At which share of S replaced by Se does ZrHfS4 (single layer) attain a band gap of 1.023 eV, within 0.030 eV? PBEsol calculations in VASP 6.6.1 address this. The accessible settings are limited to 0, 25, 50, 75 and 100 %.

Initially, at 25 %, the value is 0.745 eV. The value falls short of the target. Since a single run gives no direction, we try 50 % next, obtaining 0.383 eV.

Next comes 0 %, the setting closest to the linear estimate of about 6 %. It gives 1.015 eV. The result agrees with the target of 1.023 eV within the tolerance, and the search is complete.